The aim of this search is a band gap of 5.96 eV within 0.20 eV among 13 crystals of space group C2/c. The band gap of each candidate was calculated individually with r2SCAN in the unnamed plane-wave code.

Earlier calculations provide the volume per atom for each candidate, as listed in the following table.

```
candidate	volume per atom (Å³)
Sn3TeSe2	28.91
Sr3Si2As4	27.12
Sr3Si2Sb4	32.86
CaMgSi2O6	10.99
SrCoGe2O6	12.55
ScSbS2	23.83
CaZnSi2O6	11.10
HfZn3AlGa2	17.72
KFeSe2	28.12
VAg3O4	14.45
MgTeH2O5	11.86
KSbS2	29.85
Ga2Co3GeSn	13.98
```

For crystals of space group C2/c, earlier calculations show that the band gap mostly falls as the volume per atom rises: a larger volume per atom usually comes with a smaller band gap. This guided my choice.

The band gap of VAg3O4, the first candidate, is 1.16 eV. Because this is too low, I picked CaMgSi2O6 next, with a smaller volume per atom (10.99 Å³). The calculation yields 5.96 eV. That is within the tolerance of the target, and I stopped the search at this crystal.